# Finding the right biaxial strain in the (001) plane for the density of Al3Ga5N8 (Cm)

We looked for the biaxial strain in the (001) plane that brings the density of Al3Ga5N8 (Cm) to 5.070 g/cm³, with a tolerance of 0.020 g/cm³, using MACE-MPA-0 in MACE. Only the settings -2.4, -1.2, 0, +1.2 and +2.4 % were possible for the runs.

At 0 %, the result is 4.969 g/cm³.

Our current value is too low. From physics we expect that stretching a crystal usually lowers its density. Following that, we chose -2.4 %, and it gave 5.170 g/cm³.

The linear estimate from the last two runs is about -1.2 %. We used -1.2 %, the nearest available setting, which gives 5.068 g/cm³.

That is within the tolerance, so the search stops here.